### Matching a desired elastic constant C12 among crystals that contain magnesium

Which of 14 crystals that contain magnesium has an elastic constant C12 of 32.77 GPa, within 2.00 GPa? To find out, the elastic constant C12 is calculated with PET-MAD-S 1.6 in UPET, one candidate at a time.

Earlier calculations already provide the volume per atom of each candidate, listed in the table below.

```
candidate          structure  volume per atom (Å³)
MgCuSb              P6_3/mmc                20.503
CaLiMg2               P4/mmm                25.906
MgSe                wurtzite                26.387
La2MgTlAg4            P4/mmm                23.772
Li6MgI8                Fm-3m                28.684
MgSiAs2                 R-3m                18.822
Mg3Pb5SeS7               R3m                23.533
MgHgS2                  P3m1                24.432
MgGeSeS                  R3m                20.597
LaMg2Te3F              P-6m2                25.542
MgPb2S3                P-3m1                23.587
Ba2MgF6                P-3m1                16.542
MgCu3Se2S2              P3m1                19.925
MgAgF3      cubic perovskite                11.914
```

In earlier calculations on crystals that contain magnesium, a larger volume per atom has mostly been accompanied by a lower elastic constant C12, which gives the search a sensible direction.

First in line is La2MgTlAg4, with a calculated elastic constant C12 of 50.19 GPa. Being too high, the result points towards a larger volume per atom, so Li6MgI8 is tried next. Its volume per atom is 28.684 Å³, and it yields 11.90 GPa. A linear estimate places the target at a volume per atom of around 26.007 Å³, so the next candidate is CaLiMg2, whose volume per atom is 25.906 Å³. It gives 11.90 GPa. That is too low, so the next candidate should have a smaller volume per atom: MgHgS2, with 24.432 Å³. It gives 48.98 GPa. Joining the last two results with a straight line points to a volume per atom of about 25.076 Å³. Among those still untried, LaMg2Te3F (25.542 Å³) is nearest, and its result is 45.61 GPa. After five runs, the search ends without a match. Judging by the results gathered so far and the rule that steered the search, the crystal we are looking for should have its volume per atom somewhere between 25.542 Å³ and 25.906 Å³, yet none of the candidates still untried falls in that window. The nearest result came from LaMg2Te3F, at 45.61 GPa.